### Candidates for a given substitution energy among point defects in crystals that contain oxygen

It is to be found which of 9 point defects in crystals that contain oxygen reaches a substitution energy of 4.040 eV to within 0.100 eV. For this, HSE06 calculations in the unnamed code are run on one candidate at a time. The following table lists the change in volume per atom of the candidates, taken from earlier calculations.

| candidate | crystal structure | defect | change in volume (%) |
|---|---|---|---|
| NbO | Pm-3m | F-doped, cell of 24 atoms | 1.1 |
| ZnGeO3 | R3c | Ga-doped, cell of 40 atoms | 2.0 |
| In2Si2O7 | C2/m | Sb-doped, cell of 55 atoms | 0.8 |
| LuVO4 | I4_1/amd | S-doped, cell of 36 atoms | 3.1 |
| BiVO4 | I4_1/a | As-doped, cell of 24 atoms | 3.5 |
| KNbO3 | Amm2 | Ta-doped, cell of 40 atoms | -0.3 |
| La3SnO3 | C2/m | As-doped, cell of 28 atoms | 3.7 |
| In2Ge2O7 | C2/m | B-doped, cell of 33 atoms | -3.2 |
| Sr3Al2O6 | I4/mmm | P-doped, cell of 44 atoms | 4.3 |

Earlier results for point defects in crystals that contain oxygen show that those with a larger change in volume per atom mostly have a higher substitution energy. This trend is used to guide the choice of candidates.

A first calculation was made for B-doped In2Ge2O7, giving 1.099 eV. Since the result was too low, Sb-doped In2Si2O7 was chosen next for its larger change in volume per atom of 0.8 %. A value of 1.980 eV was obtained. To bring the result up, a candidate with a larger change in volume per atom is needed. The next calculation is for S-doped LuVO4, with a change in volume per atom of 3.1 %, and gives 4.002 eV. This crystal is therefore taken to be the one sought, and the search is concluded after three runs.